Among 10 crystals that contain zinc, we look for a transverse speed of sound of 1.8 km/s, within 0.1 km/s, and run PBEsol in the unnamed code on one candidate at a time. The known mean atomic mass of all candidates appears in the table below.

```
candidate          mean atomic mass (u)
Ba2ZnAsN (P2_1/m)                  85.8
Mg2Zn2Te3Se (R3m)                  80.1
LaZnSi (P6_3/mmc)                  77.5
Mg2Zn4Te3S3 (Cm)                   65.8
Zn2TeSe (P2)                       84.3
ZnAgPt2 (Pmmm)                    140.9
Mg2Zn3CdO6 (R3)                    37.8
Zn5HgSe2S4 (P3m1)                  67.8
Zn3CdSeS3 (P3m1)                   60.5
ZrTiZn2O6 (R3)                     36.6
```

Earlier work on crystals that contain zinc shows the transverse speed of sound mostly falling as the mean atomic mass rises, so candidates with a higher mean atomic mass are expected to have a lower transverse speed of sound.

We begin with Zn2TeSe, which gives 2.2 km/s. Too high. The next candidate, Ba2ZnAsN, has a higher mean atomic mass (85.8 u) and yields 2.1 km/s. The result exceeds the target. We therefore pick ZnAgPt2, whose mean atomic mass is higher at 140.9 u, and obtain 1.8 km/s. This crystal is the one the search looks for, so it ends here.